For La2Hf2O7 (Fd-3m), we searched for the share of Hf replaced by Ti yielding a lattice parameter a of 10.51 Å within 0.02 Å, with each run calculated at the PBEsol level in Quantum ESPRESSO. Runs can be carried out only at 0, 25, 50, 75 and 100 %, with no intermediate settings.

The search starts at 0 % with a result of 10.68 Å.

With the first run placed at one end of the range of settings and its result too high, all remaining candidates lie on a single side. Among them, 50 % comes next, and it gives 10.52 Å. With this result inside the tolerance, the search stops, having taken two runs in total.